The goal is the strain along [111] under uniaxial stress at which Cs2LiBiBr6 (Fm-3m) has a volume per atom of 33.63 Å³, to within 0.01 Å³. Each run uses PBEsol in VASP. Calculations can be done for -1, -0.5, 0, +0.5 and +1 % and for no other setting.

The first setting tried is 0 %. It yields 33.78 Å³. Current value: too high. Because stretching a crystal usually gives it more volume, we move to -0.5 %. Result: 33.70 Å³. Assuming a straight line through the last two runs, the target falls at about -0.94 %. The nearest setting, -1 %, gives 33.63 Å³. The target is 33.63 Å³, and this result lies within the tolerance. We stop here.

Below is every run so far, listed in order of execution.

```
strain (%)  volume per atom (Å³)
0                          33.78
-0.5                       33.70
-1                         33.63
```